# Selection from films with (110) faces by electron affinity

Among 10 films with (110) faces, a crystal with an electron affinity of 4.695 eV, within 0.070 eV, was sought. The electron affinity was calculated for one candidate at a time with PBEsol in VASP 6.6.1.

The table below lists the band gap of each candidate as known from earlier calculations.

<table>
<tr><th>candidate</th><th>crystal structure</th><th>film</th><th>band gap (eV)</th></tr>
<tr><td>In2PN(110)</td><td>Pmc2_1</td><td>13.3 Å</td><td>0.5</td></tr>
<tr><td>CaTe(110)</td><td>rock salt</td><td>20.0 Å</td><td>1.2</td></tr>
<tr><td>TiPdSi(110)</td><td>half-Heusler</td><td>10.3 Å</td><td>0.2</td></tr>
<tr><td>Si3GeC2(110)</td><td>C222_1</td><td>9.1 Å</td><td>0.4</td></tr>
<tr><td>MgZnSe2(110)</td><td>I-42d</td><td>4.1 Å</td><td>2.7</td></tr>
<tr><td>SiN2(110)</td><td>Pa-3</td><td>7.9 Å</td><td>0.3</td></tr>
<tr><td>AlCuSe2(110)</td><td>I-42d</td><td>3.9 Å</td><td>2.5</td></tr>
<tr><td>AlN(110)</td><td>zinc blende</td><td>12.4 Å</td><td>2.7</td></tr>
<tr><td>Rb2IBr(110)</td><td>P4/mmm</td><td>10.6 Å</td><td>4.0</td></tr>
<tr><td>Mg3Zn2O5(110)</td><td>I4/mmm</td><td>6.4 Å</td><td>1.7</td></tr>
</table>

The choice of candidates relied on earlier results for films with (110) faces, in which the electron affinity is mostly smaller where the band gap is larger. For CaTe(110), the first candidate, the calculated electron affinity is 3.094 eV. This is below the target, so a crystal with a smaller band gap was chosen next: SiN2(110), whose band gap is 0.3 eV. It gives 5.066 eV. A straight line through the last two points reaches the target at a band gap of about 0.5 eV. Among the candidates not yet calculated, In2PN(110) (0.5 eV) is closest and yields 4.731 eV. With this result within the tolerance, the search is complete. It required three runs.